This search goes through 15 crystals that contain aluminium, calculating one elastic constant C33 at a time with PBEsol in Quantum ESPRESSO, until one comes within 10.00 GPa of 425.38 GPa.

The table below collects the formation energy of the candidates, taken from earlier calculations.

```
candidate,structure,formation energy (eV/atom)
AlNi,CsCl type,-0.660
TiAl2Co,P4/mmm,-0.490
AlGa3In2N6,P31m,-0.534
AlIn2As3,P3m1,-0.255
Al2HgTe4,I-4,-0.332
Al4CoPtRu2,P4/mmm,-0.741
AlHgAsSe,R3m,-0.339
ScAl2InO6,P-3m1,-2.858
AlGa2As2P,I-4m2,-0.375
NbAlIr2,P4/mmm,-0.790
Sc2AlInN4,R-3m,-1.281
YScAl2N4,R-3m,-1.518
Ti3Al,P6_3/mmc,-0.290
AlBN2,P3m1,-1.058
TiAl,P4/mmm,-0.419
```

Earlier results for crystals that contain aluminium show that those with a higher formation energy mostly have a lower elastic constant C33. We use this to guide the choice of the next candidate.

1. First, we calculate AlGa2As2P. The result is 117.38 GPa.
2. The value lies below the target. We therefore choose a crystal with a lower formation energy, namely YScAl2N4 (-1.518 eV/atom), which gives 459.89 GPa.
3. Drawing a straight line through the previous two points, the target should be near a formation energy of -1.403 eV/atom. The nearest remaining candidate is Sc2AlInN4, at -1.281 eV/atom, which gives 423.54 GPa.

This crystal is the one we were looking for, so the search ends after three runs.